We wish to determine the biaxial strain in the (0001) plane for which AlGaIn2O6 (R3) has a minimum direct gap of 1.97 eV, allowing a tolerance of 0.02 eV. Each trial is a calculation with PBEsol, carried out in VASP 6.6.1. Only the settings 0, +0.8, +1.6 and +2.4 % may be used for runs. Intermediate values are not accessible.

The first run, at 0 %, gives 2.30 eV.

The first run was made at the extreme setting, and the value obtained is too high. Only settings on one side remain, so +0.8 % is taken next. It gives 2.21 eV.

A straight line through the last two runs reaches the target at about +2.93 %. The nearest available setting is +2.4 %, which gives 1.98 eV.

The result is within the tolerance, so the target of 1.97 eV is met and no further runs are needed.